We wish to determine the shear strain between [001] and [110] that brings the phonon-limited resistivity at 300 K of Ir (fcc) to 4.71 μΩ cm, to within 0.04 μΩ cm. The calculations are made in the unnamed plane-wave code with r2SCAN. The calculations can be carried out only at the following settings: 0, +2.25, +4.5 and +6.75 %.

To begin with, we try +4.5 %, and the result is 5.09 μΩ cm. The result exceeds the target. With only one point, the right direction is unknown, so a second calculation follows at +6.75 %. It gives 5.68 μΩ cm. If we draw a straight line through the last two runs, it meets the target at roughly +3.1 %. We therefore take the nearest available setting, +2.25 %, and obtain 4.79 μΩ cm. Since the last step brought us closer without reaching the target, we continue in the same direction to 0 %. The result is 4.70 μΩ cm. This is within the tolerance of the target, so the search ends here after four runs.

To close this part, the runs are shown once more in a single table, in the order in which they were done.

| strain (%) | resistivity from phonons at 300 K (μΩ cm) |
|---|---|
| 4.5 | 5.09 |
| 6.75 | 5.68 |
| 2.25 | 4.79 |
| 0 | 4.70 |